# Biaxial strain in the (110) plane as a means of setting the in-plane stress of Ti2Ta2NbCo5 (P4/mmm)

We determine the biaxial strain in the (110) plane at which the in-plane stress of Ti2Ta2NbCo5 (P4/mmm) reaches 2.59 GPa to within 0.60 GPa, using PBEsol calculations performed with GPAW 26.7.0. Calculations could be carried out only at -3, -1.5, +1.5 and +3 %.

The search starts at −1.5 % and returns −3.12 GPa. The current value is too low. As more stretching needs more tensile stress, the appropriate next setting is +3 %, for which the calculation returned 4.53 GPa.

From a linear estimate through the last two points, the target is expected near +1.9 %. We therefore run at +1.5 %, the closest available setting, and obtain 2.36 GPa. The value thus meets the target of 2.59 GPa within the stated tolerance, and the search ends here after three runs.